Pressure needed for a chosen volume per atom in Rb2S (antifluorite)

We look for the pressure at which Rb2S (antifluorite) has a volume per atom of 32.761 Å³, within 0.300 Å³. The runs use LDA in ABINIT. The search is limited to 0, 2, 4 and 6 GPa. Runs at other settings are not possible.

Starting at 0 GPa yields 35.491 Å³. The value so far is too high. Since pressure lowers the volume per atom, the next setting is 4 GPa. It gives 30.837 Å³. The linear estimate is about 2.3 GPa. We use 2 GPa, the nearest setting, and obtain 32.755 Å³. The result meets the tolerance. We stop here.